Finding the biaxial strain in the (001) plane that gives HfH2 (I4/mmm) a chosen volume per atom

This page records a search for the biaxial strain in the (001) plane at which the volume per atom of HfH2 (I4/mmm) comes to 9.00 Å³, with a tolerance of 0.01 Å³. All runs use RPBE in SIESTA 5.4.2. Only the settings -1.6, -0.8, 0, +0.8 and +1.6 % are available for runs.

At 0 %, the first value obtained is 8.95 Å³.

So far the result is too low, and we know that stretching a crystal usually gives it more volume. That points to +0.8 % as the next setting. It gives 9.00 Å³. That is close enough to the target of 9.00 Å³, and the search stops after two runs.